We look for the biaxial strain in the (001) plane at which Sr2ZnN2 (I4/mmm) has a basal-plane lattice thermal conductivity at 300 K of 5.0 W/(m K), within 0.1 W/(m K), using PBEsol in VASP 6.6.1. The set of possible settings is limited to 0, +0.75, +1.5 and +2.25 %.

Starting at 0 %, we get 5.8 W/(m K). An extreme setting was used first, and the result was too high. The remaining candidates all lie on one side of it. Next is +1.5 %, with a result of 4.4 W/(m K). From the last two runs, a linear estimate places the target at about +0.86 %. At +0.75 %, the nearest available setting, we obtain 5.1 W/(m K). That is within the tolerance, which ends the search after three runs.